# Search among crystals that contain niobium for a given mean nearest-neighbour distance

Which of 11 crystals that contain niobium has a mean nearest-neighbour distance of 2.57 Å within 0.03 Å is determined by SevenNet-0 calculations in SevenNet, one candidate at a time. The candidates, with their known mean atomic mass:

```
candidate            mean atomic mass (u)
NbSnPb2O6 (P4/mmm)                  72.20
Ti3NbAl12 (Im-3m)                   35.02
Nb6AlGa (Pm-3)                      81.77
Sr2NbSbO6 (P4/mmm)                  48.59
Hf2TaNbN4 (Pmm2)                    85.86
Li2NbSbO6 (Amm2)                    32.45
Nb2O5 (Pmm2)                        37.97
TaNbAsP (Cm)                        94.94
Sr2HfNbO6 (P4/mmm)                  54.26
ZrNb3O8 (P2/m)                      41.49
MgNb2Se6 (P4_2/mnm)                 75.99
```

Among crystals that contain niobium, a higher mean atomic mass has mostly gone with a larger mean nearest-neighbour distance in earlier results. The search uses this as a guide. The mean nearest-neighbour distance of Sr2HfNbO6, the first candidate, comes out as 2.22 Å. Since the value falls short of the target, Nb6AlGa follows, with a higher mean atomic mass (81.77 u) and a result of 2.68 Å. By a straight line through the two latest results, the target lies near a mean atomic mass of 75.19 u. MgNb2Se6, at 75.99 u, is nearest and gives 2.57 Å. The result is within tolerance, and the search ends with this crystal after three runs.